The question is simple: for which biaxial strain in the (001) plane does the band gap of Na7LiB4O10 (P1) come to 5.331 eV, within a margin of 0.007 eV? Calculations with HSE06@PBE in GPAW supply the answer. Before any of these values were calculated, the structures were relaxed using PBE. Any answer has to come from a short list, since runs are available at -2, -1, 0, +1 and +2 % and nowhere in between.

The opening run is made at −1 % and returns 5.407 eV.
That is too high, and a single run does not show which way to go, so a second is made at −2 %. It gives 5.437 eV.
A linear estimate from the last two runs points to roughly +1.5 %, so the next run is at +2 %, the nearest available, giving 5.295 eV.
If the last two results are joined by a straight line, the target lies at about +1.0 %. The nearest setting available, +1 %, gives 5.328 eV.
That lies within the tolerance, and no further runs are needed.

Below, the runs are listed one by one, in the same order as they were performed.

```
strain (%)  band gap (eV)
−1                  5.407
−2                  5.437
2                   5.295
1                   5.328
```